Finding the biaxial strain in the (001) plane at which the density of states near the Fermi level of SrTiZnNi2 (Amm2) is 0.877 states/eV per atom, within 0.008 states/eV per atom, took several optB86b-vdW calculations in VASP 6.6.1, which I describe below. For the structures, I took the ones previously relaxed with r2SCAN. I should add that I can only run the calculations at -2, -1, 0, +1 and +2 % and at nothing in between.

At 0 %, the first calculation came out at 0.863 states/eV per atom. This was below the target, but with only one run I could not tell which direction to take, so I tried +2 % next and got 0.942 states/eV per atom. Because the target falls between the values at 0 % and +2 %, the obvious next setting was +1 %, which gave 0.901 states/eV per atom. No setting reached the target in the end. 0 % and +1 % are neighbours among the available settings, and 0.877 states/eV per atom lies between their results, yet neither result falls within the tolerance. The closer of the two is 0 %, with 0.863 states/eV per atom, and a straight line between them reaches the target at about +0.4 %.